Screening crystals that contain gold for a target density

One candidate at a time, the density of 14 crystals that contain gold is calculated with PBE in the unnamed plane-wave code until one comes to 13.42 g/cm³ within 0.30 g/cm³. The candidates are listed below with their mean atomic mass, which is already known.

```
candidate	structure	mean atomic mass (u)
AuPdSn8	C222	125.31
KLiAu2S2	Amm2	84.02
Zr3HfIn6Au6	I-42m	145.18
CuAg2AuSn2	P-3m1	118.95
AuHgGe8	C222	97.86
NdAl4AuGe2	R-3m	74.30
SrAu5	P6/mmm	178.75
Au5W3	Im-3m	192.05
Ti6AgAu	P4/mmm	74.01
Ga8AuSb	C222	87.65
GaAuAsCl	I2_12_12_1	94.27
VAu3Se3S	R3m	113.85
In8AuSb	C222	123.73
CuAuSn2	P-3m1	124.48
```

Among crystals that contain gold, a higher mean atomic mass has mostly gone with a higher density in earlier results. The choice follows this. Candidate one is CuAg2AuSn2: 10.04 g/cm³. Below target. Next is SrAu5, whose mean atomic mass is higher, at 178.75 u. It returns 13.57 g/cm³. This crystal is the one sought, and the search ends.